The band gap of ZnIn2Se4 (I-4) as a function of biaxial strain in the (001) plane

Target: a band gap of 1.978 eV for ZnIn2Se4 (I-4), within 0.007 eV. Setting: biaxial strain in the (001) plane. Method: GLLB-SC in GPAW. Structural relaxation was done separately, with PBEsol. Calculations are available only at -2, -1, 0, +1 and +2 %.

Run one uses -1 % and gives 1.918 eV.

Too low so far. With one run, the way is unclear. We test +1 %, which gives 1.994 eV.

Since the target lies between the runs at -1 % and +1 %, we choose 0 %. It gives 1.959 eV.

Results for 0 % and +1 % enclose the target of 1.978 eV. These settings are neighbours, and both miss the tolerance. The best result is 1.994 eV, for +1 %. Interpolating linearly gives an estimate of about +0.5 %.